### Which of the crystals of space group R-3m had the density we wanted

Here the task was to find, among 15 crystals of space group R-3m, a crystal with a density of 5.72 g/cm³ (tolerance 0.50 g/cm³). We worked through them one by one with PBEsol calculations in the unnamed code. This was the mean atomic mass we already knew for each candidate:

\begin{tabular}{lr}
\hline
candidate & mean atomic mass (u) \\
\hline
AlGaAu & 98 \\
ReB2 & 69 \\
Ti5Al2C3 & 33 \\
LiDy4MnCd2 & 117 \\
RhIr & 148 \\
Zn6As3P & 65 \\
NiMoSi4 & 44 \\
Sc2AlInN4 & 36 \\
TiTaGe2 & 94 \\
Sc4GaPt3 & 104 \\
LiCoO2 & 24 \\
Sc2SeS & 50 \\
InCuTe2 & 108 \\
ZnHgSe2 & 106 \\
RuW & 142 \\
\hline
\end{tabular}

For crystals of space group R-3m, earlier results suggested that when the mean atomic mass was higher, the density was mostly higher too. That steered the choice. We picked AlGaAu to start with, and it came out at 8.90 g/cm³. Since the result was above the target, we moved to a lower mean atomic mass and took Zn6As3P (65 u), which gave 5.58 g/cm³. So this crystal was the one, and the search ended.